The aim is to find the biaxial strain in the (001) plane for which ScGa3O6 (Cm) has a volume per atom of 10.6 Å³, to within 0.1 Å³. Calculations with r2SCAN, carried out in VASP, serve this purpose. Only the settings 0, +1, +2 and +3 % are accessible to calculation.

The first run, at +2 %, gives 10.9 Å³.

The result so far is too high. The relation that stretching a crystal usually gives it more volume determines the side on which the search continues, and the calculation at +1 % yields 10.8 Å³.

Since the previous change was in the right direction but too small, the setting is advanced to 0 %, where the result is 10.6 Å³.

The value falls within the accepted tolerance, which brings the search to an end after three runs.